This example shows how to search 16 crystals of three elements for a minimum direct gap of 1.43 eV, to within 0.10 eV, by calculating the minimum direct gap of one candidate at a time with LDA in CP2K. The crystal structures used here had already been relaxed with PBEsol, which is a different method.

For every candidate we already know the mean atomic mass, as shown in the following table.

```
candidate         mean atomic mass (u)
KMnAs (P4/nmm)                    56.3
SiSn3O8 (C2)                      42.7
YAl2N3 (Cmc2_1)                   30.8
Mg4ZnO5 (C2/m)                    24.3
Al2GaN3 (P6_3mc)                  27.6
Ga3InN4 (P-4m2)                   47.5
Pb5Te2Se3 (C2/m)                 152.8
GaAlP2 (Pmc2_1)                   39.7
YGaN2 (I4_1/amd)                  46.7
NaBS2 (P2_1/c)                    24.5
Al3SbAs2 (P3m1)                   58.8
La2SO2 (P-3m1)                    68.4
Zn5Te3S2 (R3m)                    77.4
Ga2InN3 (Cmc2_1)                  49.4
Ga5InN6 (Cm)                      45.6
Mg3CdO4 (Pm)                      31.2
```

In earlier results for crystals of three elements, the mean atomic mass and the minimum direct gap mostly move in opposite directions, with a higher mean atomic mass going with a smaller minimum direct gap. This tells us which candidate to pick.

1. We begin with Pb5Te2Se3, which gives a minimum direct gap of 0.34 eV.
2. We are below the target, so we go to Zn5Te3S2, whose mean atomic mass is lower at 77.4 u. This gives 0.20 eV.
3. With Zn5Te3S2, we have moved away from the target despite the rule of thumb. The mean atomic mass alone does not decide the result, and we carry on searching. Since the value is too low, we look for a lower mean atomic mass. Ga5InN6 has 45.6 u, and its result is 1.27 eV.
4. If we draw a straight line through the last two results, the target falls at a mean atomic mass of roughly 40.8 u. The closest remaining candidate is GaAlP2 (39.7 u), which gives 1.50 eV.

This is close enough, so this crystal is our answer after four runs.